Screening films with (11-20) faces that contain oxygen for a specified electron affinity

This experiment searches 11 films with (11-20) faces that contain oxygen for an electron affinity of 4.166 eV, with a tolerance of 0.100 eV. The electron affinity of each candidate is obtained separately with LDA in SIESTA 5.4.2. The crystal structures had been relaxed beforehand with PBEsol. Values of band gap from earlier calculations are given for all candidates in the table below.

| candidate | crystal structure | film | band gap (eV) |
|---|---|---|---|
| ZnCdO2(11-20) | P3m1 | 10.1 Å | 0.751 |
| Al2O3(11-20) | R3m | 9.1 Å | 3.303 |
| LiNbO3(11-20) | R3c | 10.3 Å | 3.003 |
| MgZnCd2O4(11-20) | P3m1 | 8.5 Å | 0.884 |
| MgAlGaO4(11-20) | R3m | 7.9 Å | 2.460 |
| MgGaInO4(11-20) | R3m | 5.0 Å | 1.546 |
| MgZn2CdO4(11-20) | P3m1 | 5.0 Å | 1.448 |
| InGaZnO4(11-20) | R3m | 8.3 Å | 1.459 |
| YAlO3(11-20) | R-3c | 7.9 Å | 3.978 |
| NaNbO3(11-20) | R3c | 5.5 Å | 3.241 |
| AlGaO3(11-20) | R3c | 7.3 Å | 2.201 |

For films with (11-20) faces that contain oxygen, previous results show that the electron affinity is mostly smaller where the band gap is larger. The next candidate is chosen with this in mind.

The search starts with NaNbO3(11-20), which gives 2.690 eV. The result falls short of the target. The next candidate therefore has a smaller band gap: MgZn2CdO4(11-20) (1.448 eV), which gives 4.220 eV. This crystal is therefore the one sought, and no further candidates are examined.